Finding a crystal with a chosen band gap among crystals that contain gallium

The question here is which of 11 crystals that contain gallium has a band gap of 1.13 eV, within 0.10 eV. We calculate the band gap for one candidate at a time, using AM05 in VASP. All structures used here were first relaxed with PBE. The table below lists the mean atomic mass of each candidate, which is already known.

```json
[
  {"candidate": "Al2Ga2InAs5 (Cm)", "mean atomic mass (u)": 68.28},
  {"candidate": "GaIn3As4 (Cm)", "mean atomic mass (u)": 89.23},
  {"candidate": "GaBAs2 (R3m)", "mean atomic mass (u)": 57.59},
  {"candidate": "GaIn3P4 (Cm)", "mean atomic mass (u)": 67.26},
  {"candidate": "GaIn3Sb4 (Cm)", "mean atomic mass (u)": 112.65},
  {"candidate": "Al5GaAs6 (Cm)", "mean atomic mass (u)": 54.51},
  {"candidate": "GaIn3N4 (Cm)", "mean atomic mass (u)": 58.78},
  {"candidate": "AlGa2N3 (Cm)", "mean atomic mass (u)": 34.74},
  {"candidate": "LaGaB2O6 (R3)", "mean atomic mass (u)": 32.62},
  {"candidate": "Ga2Co (P4/mmm)", "mean atomic mass (u)": 66.13},
  {"candidate": "GaAgSeS (C2)", "mean atomic mass (u)": 72.16}
]
```

In crystals that contain gallium, as earlier results show, the band gap mostly decreases as the mean atomic mass becomes higher. This served as our guide in the search. Our first candidate, GaIn3P4, gives a band gap of 0.48 eV. The result is below the target. We therefore pick Al5GaAs6, whose mean atomic mass is lower at 54.51 u, and obtain 1.08 eV. This is the crystal we were looking for, so the search ends here.